## Selection of crystals of space group Pmma by density of states near the Fermi level

For 9 crystals of space group Pmma, the density of states near the Fermi level is not yet known. The crystal that reaches 0.65 states/eV per atom, within 0.01 states/eV per atom, is located by calculating the candidates successively with r2SCAN in VASP 6.6.1.

Earlier calculations provide the mean nearest-neighbour distance for every candidate. These values are given in the following table.

\begin{tabular}{lr}
\hline
candidate & mean nearest-neighbour distance (Å) \\
\hline
NbWCO & 2.1144 \\
HfNiSi2 & 2.4198 \\
LuInCo2 & 2.5688 \\
VWN2 & 2.1168 \\
TiIr & 2.6593 \\
NbCd & 2.8144 \\
TiPd & 2.7262 \\
ZrTaN2 & 2.2419 \\
RhW & 2.7092 \\
\hline
\end{tabular}

Among crystals of space group Pmma, a larger mean nearest-neighbour distance has generally gone together with a higher density of states near the Fermi level in earlier results, and the search makes use of this. The search begins with TiIr. Its density of states near the Fermi level is calculated to be 0.68 states/eV per atom. As the result exceeds the target, the next candidate should have a smaller mean nearest-neighbour distance. LuInCo2, with 2.5688 Å, gives 0.64 states/eV per atom. This crystal therefore meets the requirement, and the search ends.